# Screening crystals of two elements for a specified minimum direct gap

Find, among 8 crystals of two elements, one with a minimum direct gap of 1.468 eV within 0.100 eV. Each candidate is calculated in turn with B3LYP in VASP 6.6.1. All crystal structures had first been relaxed with HSE06+D3. The candidates, with their known mean atomic mass:

| candidate | structure | mean atomic mass (u) |
|---|---|---|
| As2Se3 | C2/m | 77 |
| CS2 | Pnma | 25 |
| CO2 | Pnma | 15 |
| Se2C | Pnma | 57 |
| HgCl2 | CdI2 type | 90 |
| Te2C | Pnma | 89 |
| InSe | P6_3/mmc | 97 |
| HgCl2 | Pnma | 90 |

Guide: in earlier results for crystals of two elements, the minimum direct gap is mostly smaller where the mean atomic mass is higher.

First, CS2. Its minimum direct gap comes out as 4.651 eV. To bring the value down, we choose a higher mean atomic mass. As2Se3 has 77 u and gives 1.497 eV. This is the one looked for. It agrees with 1.468 eV within the tolerance.